At which share of Zn replaced by Hg does the lattice parameter a of ZnCdTe2 (I-42d) reach 9.019 Å, within 0.010 Å? I answer this with Stillinger-Weber calculations in LAMMPS. In this workflow I am limited to the settings 0, 25, 50, 75 and 100 %.

The run at 25 % comes first and gives 8.951 Å.

That is too low, and one run does not tell me which way to go, so I make a second run at 75 %. It gives 9.081 Å.

The straight line through the last two results crosses the target at about 51 %. At the nearest setting, 50 %, I get 9.015 Å.

The value is within the tolerance, which completes the search in three runs.